Goal: find the strain along a shortest lattice vector under uniaxial stress at which BN (single layer) has a minimum optical phonon frequency of 695.12 cm⁻¹, within 0.40 cm⁻¹. We use PET-MAD-S 1.6 calculations in UPET. Values are available at -2.4, -1.2, 0, +1.2 and +2.4 %. Other settings have no entries.

The search begins at +2.4 %, with a result of 704.13 cm⁻¹. The first result, from an end setting, was too high. Settings on one side are all that is left. We try +1.2 % next. The result is 699.97 cm⁻¹.

By a straight line through the last two points, the target lies at about -0.2 %. Nearest setting: 0 %. Result: 696.88 cm⁻¹. The last two runs give a linear estimate of about -0.7 %. The next run is at -1.2 %, the nearest available setting. It gives 694.93 cm⁻¹. That is within the tolerance. In total the search took four runs.